## Finding the pressure that gives TiWS4 (Imma) a chosen lattice parameter c

Goal: find the pressure at which the lattice parameter c of TiWS4 (Imma) equals 9.392 Å to within 0.030 Å. Method: r2SCAN calculations in the unnamed code. For this question, the set of allowed settings is fixed: 0, 5, 10, 15 and 20 GPa.

The first setting tried is 0 GPa, which gives 9.637 Å. At this point the result is too high. It is known that pressure usually shortens the lattice parameters. Applying this, the next setting is 10 GPa, and the run gives 9.246 Å.

A linear estimate from the last two runs puts the target near 6.3 GPa. We use the closest available setting, 5 GPa. It gives 9.412 Å. No further runs are needed, because this value is within the tolerance. In total, the search took three runs.